Exercise: choosing among crystals that contain nitrogen by density

Which of these 14 crystals that contain nitrogen reaches a density of 4.323 g/cm³, within 0.300 g/cm³? Candidates are calculated singly with PET-OMat-S in UPET 0.3.1.

Each candidate's mean atomic mass is available from the start:

<table>
<tr><th>candidate</th><th>structure</th><th>mean atomic mass (u)</th></tr>
<tr><td>HfTiW2N4O4</td><td>Cm</td><td>59.5</td></tr>
<tr><td>CrW2CN2</td><td>Amm2</td><td>76.6</td></tr>
<tr><td>Cu2NCl</td><td>P3m1</td><td>44.1</td></tr>
<tr><td>Nb4VN5</td><td>C2/m</td><td>49.3</td></tr>
<tr><td>HfTa2Nb2N5</td><td>R3m</td><td>79.6</td></tr>
<tr><td>Y2Sc5AlN8</td><td>C222</td><td>33.9</td></tr>
<tr><td>TiNbN2</td><td>P2/m</td><td>42.2</td></tr>
<tr><td>CrMoN2</td><td>R-3m</td><td>44.0</td></tr>
<tr><td>MgZnSiGeN4</td><td>P1</td><td>30.8</td></tr>
<tr><td>NaLi3Ge8N12</td><td>Cm</td><td>33.0</td></tr>
<tr><td>Hf3Ti2CN4</td><td>R3m</td><td>69.9</td></tr>
<tr><td>GaInSbN</td><td>Pmm2</td><td>80.1</td></tr>
<tr><td>LiSi2N3</td><td>Cmc2_1</td><td>17.5</td></tr>
<tr><td>HgSiPN</td><td>P3m1</td><td>68.4</td></tr>
</table>

Earlier results for crystals that contain nitrogen show that a higher mean atomic mass mostly goes with a higher density. This guides the choice.

The first candidate is NaLi3Ge8N12, with a density of 4.674 g/cm³. The result is above the target, so we move to a lower mean atomic mass and take MgZnSiGeN4, at 30.8 u. Result: 4.532 g/cm³. This is the crystal sought, found after two runs.